In this example we search for a value of the biaxial strain in the (100) plane. At that value, the maximum zone-centre phonon frequency without LO shift of CoNiSi2 (P4/mmm) should be 410.0 cm⁻¹, give or take 0.8 cm⁻¹. We use PBEsol in VASP 6.6.1 for every run. Keep in mind that only a few settings are available. They are -3.6, -2.4, -1.2 and 0 %.

The first run is at 0 %. It gives 393.7 cm⁻¹.

A result that is too low at the outermost setting leaves only one direction open. The subsequent run therefore used -2.4 %, for which the value was 406.2 cm⁻¹.

Let us use a straight line through the last two results. It suggests about -3.1 %. The closest setting we can run is -3.6 %. The result there is 410.1 cm⁻¹.

This is within the tolerance. So the search stops here.